Calculations with PBEsol in GPAW 26.7.0, done one candidate at a time, are used to find which of 13 films that contain calcium has an ionisation energy of 4.38 eV within 0.20 eV. From earlier calculations, the mean nearest-neighbour distance of every candidate is already known:

```
candidate	crystal structure	film	mean nearest-neighbour distance (Å)
CaClF(111)	–	8 Å, F at the surface	2.7776
SrCaSi(010)	Pnma	9.8 Å	2.9838
CaSO4(110)	F-43m	9.0 Å	1.5885
CaYAsS(110)	P4/mmm	11.4 Å	2.8158
CaMgTe2(11-20)	P3m1	7.1 Å	2.8080
CaAl2Si2(11-20)	P-3m1	8.3 Å	2.5695
CaTe(110)	rock salt	15.6 Å	3.0973
BaCaZr2O6(100)	Imm2	5.8 Å	2.0661
CaF2(111)	fluorite	12.5 Å	2.3418
Ca2TeSe(11-20)	R3m	9.5 Å	2.8157
CaAs(10-10)	P-62m	4.5 Å	2.6859
SrCaTi2O6(100)	I-42m	5.4 Å	1.9479
Sr2Ca2SiGe(100)	Pmn2_1	7.4 Å	2.9530
```

Among films that contain calcium, a larger mean nearest-neighbour distance has mostly gone with a lower ionisation energy in earlier results, and the search uses this to choose.

1. Starting with SrCaTi2O6(100) gives 5.68 eV.
2. With the result too high, CaF2(111) is chosen for its larger mean nearest-neighbour distance of 2.3418 Å. It returns 8.10 eV.
3. The result for CaF2(111) moved away from the target, against the rule of thumb, so the mean nearest-neighbour distance is not all that counts. Since the result exceeds the target, CaTe(110) follows, its mean nearest-neighbour distance being larger at 3.0973 Å. The result is 4.29 eV.

The search ends here, since this crystal meets the target of 4.38 eV.